At which biaxial strain in the (100) plane does the minimum direct gap of SiGeC14 (Imm2) reach 2.38 eV, within 0.06 eV? We answer this with GFN1-xTB calculations in tblite. We can only run the calculations at -0.75, 0, +0.75 and +1.5 %.

The search opens with a run at +0.75 %, which gives 2.77 eV. Since the value is too high and one run cannot tell the direction, we also run at −0.75 %. The result is 3.52 eV. The linear estimate from the last two runs puts the target near +1.53 %. We run at +1.5 %, the closest setting available, and get 2.40 eV. The value lies within the tolerance of the target, so no further runs are needed.